**A chosen refractive index sought among crystals that contain bromine**

Target: a refractive index of 1.738 within 0.040, among 11 crystals that contain bromine. Each candidate is calculated in turn with PBEsol in the unnamed plane-wave code. Earlier calculations give the band gap of each candidate:

```
candidate  structure  band gap (eV)
MgSn2Br6       P-31m            1.6
NaBr       rock salt            4.1
Th2BrN2Cl       P4mm            2.3
PbBrF         P4/nmm            2.5
CaBr2           Pnnm            4.5
AcBrO         P4/nmm            3.9
KBr        rock salt            4.3
MgPb2Br6       P-31m            2.1
K4BrCl3        Pm-3m            4.9
PbBr2           Pnma            3.1
LiBr       rock salt            5.0
```

Among crystals that contain bromine, those with a larger band gap have mostly had a lower refractive index in earlier results, which guides the search. For KBr, the first candidate, refractive index is 1.618. Since the target is undershot, the next candidate is AcBrO, whose band gap is smaller at 3.9 eV, and it returns 2.136. A straight line through the last two results gives a band gap of about 4.2 eV. The nearest candidate left, NaBr with 4.1 eV, gives 1.714. Match found after three runs: this crystal meets 1.738 within tolerance.